Which of the crystals of space group P4/nmm has the wanted mean nearest-neighbour distance

The task: among 12 crystals of space group P4/nmm, find a crystal with a mean nearest-neighbour distance of 3.29 Å, within 0.04 Å. VASP with optB88-vdW calculates one candidate after another. Each candidate comes with a known mean atomic mass, as listed below:

| candidate | mean atomic mass (u) |
|---|---|
| PtSO | 81.0 |
| Bi | 209.0 |
| MoSO | 48.0 |
| CuI | 95.2 |
| BaGaGeF | 74.7 |
| RbCdSb | 106.5 |
| PbO | 111.6 |
| SnSO | 55.6 |
| BaAlGeF | 64.0 |
| InSb | 118.3 |
| AgI | 117.4 |
| TiCu | 55.7 |

Earlier results for crystals of space group P4/nmm show that those with a higher mean atomic mass mostly have a larger mean nearest-neighbour distance, and this guides the choice of the next candidate.

The first candidate, PbO, gives 2.35 Å.

Too low, so we pick a crystal with a higher mean atomic mass, namely InSb at 118.3 u. It yields 3.27 Å.

With this result, the search has found the crystal it needs.